**Search over biaxial strain in the (111) plane for a specified in-plane stress of BN (zinc blende)**

For BN (zinc blende), the biaxial strain in the (111) plane is sought at which the in-plane stress equals 10.61 GPa to within 2.00 GPa. The in-plane stress is calculated with LDA using SIESTA. No settings other than -2, -1, +1 and +2 % could be computed in this series.

A first calculation was made at -1 %. It gave -11.41 GPa. Since the value so far is too low and more stretching needs more tensile stress, the search continued with +2 %. This run gave 20.07 GPa. According to a linear estimate based on the last two runs, the target lies at about +1.1 %. The nearest possible setting is +1 %, and it gave 10.49 GPa. This result falls within the accepted tolerance around the target of 10.61 GPa. No further setting was tested.

For reference, all runs are collected in the following table in chronological order.

| strain (%) | in-plane stress (GPa) |
|---|---|
| -1 | -11.41 |
| 2 | 20.07 |
| 1 | 10.49 |